Among 10 crystals that contain germanium, the search looks for an effective electron mass of 0.49 mₑ, allowing 0.02 mₑ. Each candidate is calculated separately with PBEsol in VASP 6.6.1. Previous calculations provide the following minimum direct gap for the candidates.

```
candidate	minimum direct gap (eV)
GeO2 (C222_1)	3.464
Ge2PbTe3 (Immm)	0.398
GeC3O8 (C2)	4.201
SiGeSnO6 (P2)	2.899
Zn2GePb2O8 (C2/m)	0.463
GeSnSeS3 (P1)	1.726
Si7Ge (R3m)	1.258
Hf3Ge3N8 (P-6)	1.582
Ti3GeO8 (P2/m)	1.573
Si2GeSnSe8 (P2)	1.222
```

Among crystals that contain germanium, a larger minimum direct gap has mostly gone with a larger effective electron mass in earlier results. The search uses this as a guide. The calculation for GeC3O8 comes first and yields 0.87 mₑ. Too high. A crystal with a smaller minimum direct gap is chosen, GeSnSeS3 (1.726 eV), and gives 0.29 mₑ. Fitting a straight line to the last two points places the target near a minimum direct gap of 2.579 eV. SiGeSnO6, with 2.899 eV, is nearest among those left and yields 0.49 mₑ. This crystal is the one sought, and the search stops after three runs.